Which of 15 crystals that contain iron has a degree of spin polarisation near the Fermi level of 101.1 %, within 3.0 %? To find out, the degree of spin polarisation near the Fermi level is calculated with HSE06 in the unnamed code for one candidate at a time.

Earlier calculations provide the mean nearest-neighbour distance of every candidate. These values are collected in the following table.

```
candidate           mean nearest-neighbour distance (Å)
Fe3As (Pm-3n)                                     2.429
Fe3As (P6_3/mmc)                                  2.548
Fe3As (Cu3Au type)                                2.645
FeSb (P6/mmm)                                     2.749
Fe2PtSi (F-43m)                                   2.558
Fe2RuSn (F-43m)                                   2.662
Fe2IrSn (F-43m)                                   2.677
Fe7Cu (Fm-3m)                                     2.622
Fe7Ni2 (P-31m)                                    2.501
FeCo (CsCl type)                                  2.485
FeSn (P6/mmm)                                     2.725
BaYFe2O5 (P4/mmm)                                 2.127
Fe7Co (Fm-3m)                                     2.615
GaFe2Pt (F-43m)                                   2.600
Fe7Ni (Fm-3m)                                     2.605
```

For crystals that contain iron, earlier results indicate that the degree of spin polarisation near the Fermi level is mostly lower where the mean nearest-neighbour distance is larger. The choice of candidates follows this trend. For Fe3As (Pm-3n), the first candidate, the calculation yields 71.7 %. This is too low, so the next candidate should have a smaller mean nearest-neighbour distance. We take BaYFe2O5, with a mean nearest-neighbour distance of 2.127 Å, and obtain 100.0 %. This is close enough to the target of 101.1 %, so this is the crystal we set out to find.